### The lattice parameter b of HfTa2VO8 (C222) as a function of pressure

This section follows a search for the pressure at which the lattice parameter b of HfTa2VO8 (C222) equals 9.892 Å within 0.030 Å, using r2SCAN in VASP. We cannot choose the setting freely, because runs are possible only at 0, 3, 6, 9 and 12 GPa.

We start at 6 GPa and obtain 9.743 Å. As pressure usually shortens the lattice parameters, and the present value is too low, the search moves towards 3 GPa. With this setting we obtain 9.882 Å. This is within the tolerance of the target, so the search ends here.